This section describes a search for the share of In replaced by Ga that brings the volume per atom of ScInN2 (C2) to 11.8 Å³, within a tolerance of 0.1 Å³. All runs used PBE in VASP. Runs could be performed only at 0, 33.3, 66.7 and 100 %.

We started at 100 %, which gives 10.7 Å³. Because the first run was made at an extreme setting and its value came out too low, the search can move in one direction only. With 66.7 %, the result is 11.3 Å³. A straight line through the last two runs reaches the target at about 39 %. The nearest available setting is 33.3 %, which gives 11.8 Å³. The result falls within the tolerance, which completes the search after three runs.